### Matching a wanted estimated Vickers hardness among crystals of space group C2

Goal: find which of 10 crystals of space group C2 has an estimated Vickers hardness of 14 GPa, within 1 GPa. Candidates are calculated one at a time with SevenNet-l3i5 in SevenNet.

Earlier calculations give the following formation energy for the candidates:

```
candidate    formation energy (eV/atom)
Si3Ge2SnN8                        -0.42
Si3Ge3N8                          -0.53
Ga3In2Sb5                         -0.13
Ga2In3Sb5                         -0.13
SiGe2Sn3N8                         0.01
Ga2In3As5                         -0.28
Ga3In2N5                          -0.25
Ga3In2P5                          -0.34
Al2Ga2InSb5                       -0.14
Ga3In2As5                         -0.30
```

The choice is guided by earlier results for crystals of space group C2: there, a higher formation energy mostly means a lower estimated Vickers hardness.

Al2Ga2InSb5 comes first and gives 3 GPa. This is too low, so next is a crystal with a lower formation energy: Si3Ge2SnN8, with -0.42 eV/atom. It gives 14 GPa. That matches the target of 14 GPa, so this crystal is the one sought. The search ends after two runs.